# Lattice parameter c of RuO4 (C2/c) tuned by pressure

Aim of this series: the pressure giving RuO4 (C2/c) a lattice parameter c of 8.2783 Å within 0.0300 Å, found from runs with r2SCAN+D3(BJ) in VASP. Runs were possible only at 0, 2, 4, 6 and 8 GPa.

Started at 4 GPa. Result: 7.8895 Å.

Result too low. Because pressure usually shortens the lattice parameters, the search moved to 0 GPa, which returned 8.2705 Å. The result lay within the tolerance, so the search stopped there.